Of 9 crystals that contain molybdenum, one is sought whose density of states near the Fermi level is 0.38 states/eV per atom, within 0.02 states/eV per atom. Runs use HSE06 in the unnamed plane-wave code, one candidate after another.

Earlier calculations give the mean nearest-neighbour distance of each candidate, as listed below.

```
candidate	structure	mean nearest-neighbour distance (Å)
MoSi2	I4/mmm	2.569
Ta4NbMo	C2/m	2.766
Mo6Si2Ge	P-62m	2.547
VMo	CsCl type	2.634
MoP2	Cmc2_1	2.256
IrMo	Pmma	2.698
CoMo	CsCl type	2.598
Ti2NiMo	P4/mmm	2.663
TaMo2N3	R32	2.175
```

In earlier results for crystals that contain molybdenum, the density of states near the Fermi level was mostly higher where the mean nearest-neighbour distance was larger. This rule, limited to crystals that contain molybdenum, informs the selection.

Ti2NiMo is calculated first and gives 0.67 states/eV per atom.

That is too high, so next comes a crystal with a smaller mean nearest-neighbour distance: Mo6Si2Ge, at 2.547 Å. It gives 0.39 states/eV per atom.

That settles it: Mo6Si2Ge, with 0.39 states/eV per atom, meets the target.